At which share of Ga replaced by Al does the band gap of GaN (wurtzite) reach 2.6 eV, within 0.2 eV? Calculations with PBE in SIESTA answer this. The structures used here are those relaxed with PBEsol. Settings other than 0, 12.5, 50, 75 and 100 % are not available.

A first run at 12.5 % yields 2.3 eV. Too low, with no direction known from one run. A second run at 75 % gives 3.6 eV.

With the target between the results at 12.5 % and 75 %, the next run at 50 % gives 3.1 eV. No setting meets the tolerance. The target 2.6 eV lies between the results for 12.5 % and 50 %, but neither is close enough. The nearest is 12.5 %, with 2.3 eV. Linear interpolation reaches the target at about 27 %.